This search aims to find the strain along [100] under uniaxial stress at which CaGa2S4 (Cccm) attains a volume per atom of 21.173 Å³, to within 0.020 Å³, using PBEsol calculations in VASP 6.6.1. Because the runs could be performed only at -1.5, -0.75, 0, +0.75 and +1.5 %, the search for the wanted value is restricted to these settings.

A first calculation at 0 % gives 21.343 Å³. The value so far was too high. Because stretching a crystal usually gives it more volume, the next run used -0.75 %, which gave 21.258 Å³. Following a linear estimate of about -1.50 % from the last two runs, we take the closest available setting, -1.5 %, which gives 21.175 Å³. This lies within the tolerance, so the search ends here.